Which of 9 crystals of three elements has a Debye temperature of 343.45 K, to within 20.00 K? We calculate the Debye temperature for one candidate at a time, using LDA in VASP 6.6.1. For each candidate, the volume per atom has been calculated before, and we gather these values in the table below.

| candidate | structure | volume per atom (Å³) |
|---|---|---|
| WMoN2 | Pmm2 | 9.9 |
| AlCuO2 | R-3m | 9.7 |
| Mg3ZnO4 | R-3m | 9.1 |
| Ba3SnO | Pm-3m | 30.3 |
| SnSiO4 | Pc | 15.2 |
| NaCoO2 | R-3m | 8.9 |
| CuAgBr2 | P-4m2 | 23.9 |
| InPS4 | I-4 | 22.6 |
| CaZrO3 | P3m1 | 12.1 |

For crystals of three elements, earlier results indicate that volume per atom and Debye temperature mostly run against each other. A larger volume per atom tends to mean a smaller value of Debye temperature, and we let this steer the search.

1. Beginning with Ba3SnO, we find 231.52 K.
2. The value lies below the target, so the next candidate should have a smaller volume per atom. We take CuAgBr2, with 23.9 Å³, and obtain 129.59 K.
3. With CuAgBr2 the value moved the wrong way, which shows that the volume per atom is not the only thing that matters. We carry on. Since the result is too low, we choose SnSiO4, whose volume per atom of 15.2 Å³ is smaller. The calculation gives 339.23 K.

We have therefore found the crystal we were looking for, after three runs in total.